This search goes through 12 crystals that contain tellurium to find one with an elastic constant C11 of 70.41 GPa within 1.00 GPa. The calculations use PET-MAD-S 1.6+D3(BJ) in UPET, one crystal at a time. For each candidate, the volume per atom is already known from previous calculations. The values are:

| candidate | structure | volume per atom (Å³) |
|---|---|---|
| Zn4Te3Se | R3m | 26.543 |
| CdTe | zinc blende | 34.511 |
| Mg3Te2S | I-4m2 | 29.065 |
| Al4TeSeS2 | P3m1 | 24.567 |
| Sn4Te3SeS4 | P3m1 | 26.873 |
| Bi4Te3Se3 | R-3m | 31.693 |
| AlGaTe2 | P3m1 | 30.630 |
| LiIn3P2Te2 | P-4m2 | 28.448 |
| Ga2TeSe | P-6m2 | 27.304 |
| Mo2TeSe2S | R3m | 20.969 |
| BiSb3Te5Se | R3m | 32.242 |
| Mg3Te2Se | I-4m2 | 30.542 |

In earlier results for crystals that contain tellurium, crystals with a larger volume per atom were mostly found to have a lower elastic constant C11. This is taken into account when selecting the next candidate.

We start with Zn4Te3Se, which gives 90.61 GPa. Since the value is too high, the next candidate is Mg3Te2S, with a larger volume per atom of 29.065 Å³. Its result is 69.95 GPa. This is the crystal that was looked for, so the search ends here.